Calculations with PBEsol, carried out in VASP, are used to find the share of Sb replaced by Bi at which Mg3Sb2 (P-3m1) has a volume per atom of 25.8 Å³, to within 0.1 Å³. At settings other than 0, 25, 50, 75 and 100 %, no runs could be done.

Starting at 75 %, one obtains 27.1 Å³. The value lies above the target. To establish the direction of change, a further run is made at 100 %, which yields 27.5 Å³.

The change moved the result away from the target, so the setting is taken to the other side, to 25 %. This gives 26.2 Å³. By a linear estimate based on the last two runs, the target lies at about 2 %. The next run is therefore at 0 %, with the result 25.8 Å³. This result is close enough to the target of 25.8 Å³, so the search stops here, after four runs in total.